Which biaxial strain in the (10-10) plane gives Zr4CN3 (R-3m) a density of 7.134 g/cm³, allowing 0.010 g/cm³? The answer comes from calculations with PET-OMAD-S, run in UPET. Runs can only be done at -0.75, 0, +0.75 and +1.5 %. Nothing in between is available.

A first run at +0.75 % gives a value of 7.164 g/cm³. We know that stretching a crystal usually lowers its density. With the value so far too high, the next setting to try is +1.5 %. It gives 7.097 g/cm³. Between the neighbouring settings +0.75 % and +1.5 % the result passes 7.134 g/cm³, yet neither lands within the tolerance. +0.75 % is nearer, at 7.164 g/cm³. By straight-line interpolation, the target would be reached at about +1.09 %.